# Finding the biaxial strain in the (0001) plane that gives TiNiO3 (R-3) the volume per atom we want

Our task is to find the biaxial strain in the (0001) plane at which TiNiO3 (R-3) has a volume per atom of 9.95 Å³, within 0.03 Å³. We shall do this by running PBE calculations in VASP. You cannot pick any setting you like, though. A run can be carried out at -2.4, -1.2, 0, +1.2 and +2.4 % only.

We begin at -1.2 %, which gives 10.11 Å³. With the value currently too high, we can use the fact that stretching a crystal usually gives it more volume. This points us to -2.4 %, which gives 9.97 Å³. This is near enough to 9.95 Å³, so we stop after two runs.